Finding the biaxial strain in its plane that gives MgPbO2 (single layer) a target film height

Here we search for the biaxial strain in its plane that brings the film height of MgPbO2 (single layer) to 11.07 Å within 0.03 Å, using PET-OMat-S in UPET. Keep in mind that runs are possible only at 0, +1, +2 and +4 %.

The first run, at 0 %, gives 11.21 Å. The first run used a setting at one end of the range, and its value came out too high. That leaves only settings on one side, so the next run uses +2 %, which gives 10.89 Å.

A straight line through the last two runs reaches the target at about +0.9 %. The nearest setting available is +1 %, and it gives 11.07 Å. This is close enough to 11.07 Å, so the search is complete after three runs.